The in-plane stress of Si3Ge2SnC2 (Cm) as a function of biaxial strain in the (001) plane: locating the target

We want the biaxial strain in the (001) plane at which the in-plane stress of Si3Ge2SnC2 (Cm) comes to 2.3 GPa, give or take 0.2 GPa, and we are finding it with r2SCAN in VASP 6.6.1. Runs are only possible at -1, -0.5, +0.5 and +1 %.

First up is the run at +0.5 %, which gives 1.2 GPa. So far the result is too low. Since more stretching needs more tensile stress, we moved to +1 % next, and that gave 2.3 GPa. That is within the tolerance, so the search ends here after two runs.